# Locating a given density among crystals of two elements

The question addressed was which of 16 crystals of two elements would have a density of 10.0 g/cm³ with a tolerance of 0.3 g/cm³. Calculations with SevenNet-0 in SevenNet were performed on one candidate at a time.

Values of the mean atomic mass, already known for every candidate, are given in the table below.

| candidate | structure | mean atomic mass (u) |
|---|---|---|
| Ta2O5 | C2/c | 63 |
| ZrO2 | P4_2/mnm | 41 |
| ZrCu | Cmcm | 77 |
| Al2Ru | I4/mmm | 52 |
| CoMo2 | I4/mcm | 84 |
| TiO2 | fluorite | 27 |
| TaNi3 | Pmmn | 89 |
| Al3Cu | P4/mmm | 36 |
| CaGe2 | P6_3mc | 62 |
| Ni3Ir | Pmm2 | 92 |
| TiAl3 | I4/mmm | 32 |
| FeNi2 | Cmcm | 58 |
| InS | I4/mcm | 73 |
| LaH2 | fluorite | 47 |
| FeCo9 | P-6m2 | 59 |
| MgAl | R-3m | 26 |

Among crystals of two elements, a higher mean atomic mass had been found mostly to go with a higher density in earlier results. The search made use of this trend.

Starting with TaNi3, the calculation gave 12.0 g/cm³. As the value exceeded the target, the next candidate was ZrCu, whose mean atomic mass was lower at 77 u. The result was 7.3 g/cm³. A straight line through the last two results put the target at a mean atomic mass of about 84 u. Of the candidates left, CoMo2 came nearest, at 84 u, and it gave 9.8 g/cm³. The value agreed with the target of 10.0 g/cm³, so this crystal was taken as the one sought.